# Target bulk modulus in crystals that contain tin: candidate search

Which of 13 crystals that contain tin has a bulk modulus of 171.9 GPa, within 6.0 GPa? The bulk modulus is calculated with PBEsol in VASP for one candidate at a time.

Earlier calculations give the following values of mean nearest-neighbour distance for the candidates.

| candidate | structure | mean nearest-neighbour distance (Å) |
|---|---|---|
| Ti2GeSnO8 | Pmmm | 1.95 |
| Zn2SnO4 | spinel | 2.02 |
| Ca3Ga3GeSn2H3 | R3 | 2.11 |
| In2CdSnAs3P | Cm | 2.57 |
| LaPdSn | half-Heusler | 2.93 |
| Si7GeSn2 | Imm2 | 2.42 |
| Be2SiSnP4 | I-4 | 2.21 |
| Sn3PbO8 | Immm | 2.08 |
| Ti2SnPbO6 | Fm-3m | 2.12 |
| Si3SnC4 | Amm2 | 1.92 |
| Sn3PbTe4 | Pm-3m | 3.16 |
| TiFe2Sn | Heusler | 2.58 |
| Sn4Pb2Te3Se3 | P2/m | 3.04 |

Guide for the choice: in earlier results on crystals that contain tin, those with a larger mean nearest-neighbour distance mostly had a lower bulk modulus.

1. Starting with Sn3PbTe4, the calculation gives 47.4 GPa.
2. That is too low. Next comes a crystal with a smaller mean nearest-neighbour distance: Si7GeSn2, at 2.42 Å. It gives 76.6 GPa.
3. Below target. Si3SnC4, whose mean nearest-neighbour distance is smaller at 1.92 Å, gives 193.7 GPa.
4. The last two results, joined by a straight line, place the target near a mean nearest-neighbour distance of 2.01 Å. Zn2SnO4, with 2.02 Å, is closest of those left. Result: 167.1 GPa.

This crystal satisfies the search for 171.9 GPa. Total: four runs.